The share of As replaced by P at which the lattice parameter c of AlInBiAs (Pmm2) reaches 6.3502 Å, within 0.0020 Å, was sought by calculations at the PET-OMat-S level with UPET 0.3.1. No runs can be carried out except at 0, 25, 50, 75 and 100 %.

The search was started at 100 %. The result was 6.3354 Å. A value below the target was obtained in the first run, which used a setting at one end of the range. The search is therefore continued on the one remaining side, with 75 %. The result is 6.3365 Å.

The last step went in the right direction but not far enough. The next run was therefore made further on, at 50 %, and gave 6.3431 Å. The last two results, joined by a straight line, place the target at about 23 %. At 25 %, the nearest setting available, 6.3554 Å was obtained. No setting is found that meets the tolerance. The results for the neighbouring settings 25 % and 50 % enclose the target of 6.3502 Å without reaching it closely enough. The best result, 6.3554 Å, is recorded for 25 %. Linear interpolation gives about 36 % as the point where the target would be met.